I want the biaxial strain in the (0001) plane at which ScAgO2 (P6_3/mmc) has a band gap of 2.184 eV, to within 0.007 eV. To find it, I run rVV10 calculations in VASP. All structures were first relaxed with PBEsol, and I used them as they were. Runs are only possible at -1, -0.5, 0, +0.5 and +1 %.

My first calculation is at 0 %, and the result is 2.256 eV. This is too high, and one run does not tell me which way to go, so I try −0.5 %. It gives 2.222 eV. A linear estimate from the last two runs puts the target at about −1.06 %. I use the nearest setting, −1 %, and obtain 2.186 eV. I am now within the tolerance of the target and stop after three runs.